## Mean nearest-neighbour distance of CaMgAsI (Pmm2) as a function of biaxial strain in the (001) plane

We look for the biaxial strain in the (001) plane at which CaMgAsI (Pmm2) has a mean nearest-neighbour distance of 2.753 Å. A deviation of up to 0.001 Å is accepted. Each run is an AM05 calculation with Quantum ESPRESSO. Runs are only possible at 0, +1, +2 and +3 %.

At 0 %, the first calculation gives 2.737 Å.

The search stands at a value that is too low. It is known that stretching a crystal usually moves its atoms apart. Following that, the next setting is +1 %. It gives 2.745 Å.

A linear estimate from the last two points puts the target near +2.0 %. We run +2 %, the closest setting. It gives 2.753 Å.

This matches 2.753 Å within the tolerance. No further runs are needed.